Setting the mean nearest-neighbour distance of Al3As2P (P3m1) through the biaxial strain in the (0001) plane

Take Al3As2P (P3m1). We change its biaxial strain in the (0001) plane until the mean nearest-neighbour distance is 2.3833 Å, within 0.0020 Å. The calculations are PBE+D3(BJ), done in GPAW 26.7.0. There are runs at -2.4, -1.2, 0, +1.2 and +2.4 %. Those are the only settings we can use.

Start with 0 %. The value comes out at 2.4077 Å. The value came out too high. What we know is that stretching a crystal usually moves its atoms apart. So -1.2 % is the sensible next step. It gives 2.3954 Å. Use the last two points for a linear estimate. That gives about -2.4 %. The available setting nearest to it is -2.4 %, with 2.3834 Å. That is close enough to the target. The search took three runs.